# Search over strain along [0001] under uniaxial stress for a target mean nearest-neighbour distance of Cd2SeS (P3m1)

The question is which strain along [0001] under uniaxial stress brings the mean nearest-neighbour distance of Cd2SeS (P3m1) to 2.572 Å within 0.001 Å. It is answered by runs with PBE+D3(BJ) in GPAW 26.7.0. Results can be obtained at 0, +1, +2 and +3 % only.

The first run, at 0 %, gives 2.560 Å.

So far the value is too low. It is known that stretching a crystal usually moves its atoms apart. This points to +2 % as the next setting. The result is 2.568 Å.

Joined by a straight line, the last two runs reach the target at about +3.0 %. So the next run is at +3 %, the nearest setting available. It gives 2.572 Å.

This is within the tolerance of the target. The search ends with three runs in total.